### Crystals of space group C2 that contain fluorine screened by density

Aim: to find which of 10 crystals of space group C2 that contain fluorine has a density of 6.2 g/cm³, within 0.1 g/cm³. The density is calculated with SevenNet-0 in SevenNet, one candidate at a time.

The mean atomic mass of each candidate is already known and is listed below.

```
candidate   mean atomic mass (u)
Fe2TeSO8F2                  31.2
MgZnFe2F10                  28.0
Li2Nb2N3F3                  29.9
Al4N3F3                     20.7
Sc4N3F3                     27.9
In4N3F3                     55.8
MgZnCo2F10                  28.4
GeSn3F8                     48.4
Ga4N3F3                     37.8
Nb2Ag2N3F3                  50.1
```

Within crystals of space group C2 that contain fluorine, the mean atomic mass and the density have so far tended to rise together, those with a higher mean atomic mass mostly having a higher density. This informs the selection.

Sc4N3F3 is calculated first, giving a density of 3.6 g/cm³. Too low. Moving to a higher mean atomic mass, the search takes In4N3F3, whose mean atomic mass is 55.8 u, and obtains 6.4 g/cm³. On a linear estimate the target corresponds to a mean atomic mass of about 53.8 u. Among those left, Nb2Ag2N3F3 lies closest with 50.1 u. Its result is 6.1 g/cm³. This is the crystal that was sought, and the search ends.